Which of 12 crystals that contain aluminium has a band gap of 2.40 eV, within 0.09 eV? We calculate the band gap for one candidate at a time with LDA in SIESTA 5.4.2. These calculations start from structures relaxed with rev-vdW-DF2.

For guidance we use the mean atomic mass, which is known for all candidates:

| candidate | structure | mean atomic mass (u) |
|---|---|---|
| AlBN2 | Pmma | 16.5 |
| AlGa3B2N6 | Amm2 | 28.5 |
| AlGaB2Sb4 | Pmm2 | 75.7 |
| AlB3N4 | Pmm2 | 14.4 |
| AlGaB2As4 | Pmm2 | 52.3 |
| AlGaB2P4 | Pmm2 | 30.3 |
| AlCuPBr | R3m | 50.4 |
| AlBN2 | P-6m2 | 16.5 |
| Al2Ge2O5 | P-3m1 | 31.0 |
| AlB3AsN3 | Imm2 | 22.0 |
| AlSbO3 | P4mm | 39.3 |
| Al3B5N8 | Pmm2 | 15.4 |

Within crystals that contain aluminium, earlier results show that the band gap is mostly smaller when the mean atomic mass is higher. Candidates are chosen with this in mind.

Starting with AlCuPBr, we get 0.00 eV. We need a higher value and therefore a lower mean atomic mass. The next candidate, Al3B5N8 (15.4 u), yields 3.49 eV. A straight line through the last two results puts the target at a mean atomic mass of about 26.3 u. Of those left, AlGa3B2N6 comes nearest (28.5 u), and it gives 2.21 eV. The value is too low. AlB3AsN3, with a lower mean atomic mass of 22.0 u, comes next and gives 0.97 eV. Against expectation, AlB3AsN3 moved the result away from the target. The mean atomic mass alone does not decide, and the search continues. We need a higher value and therefore a lower mean atomic mass. The next candidate, AlBN2 (Pmma) (16.5 u), yields 2.35 eV. This is the crystal the search was looking for.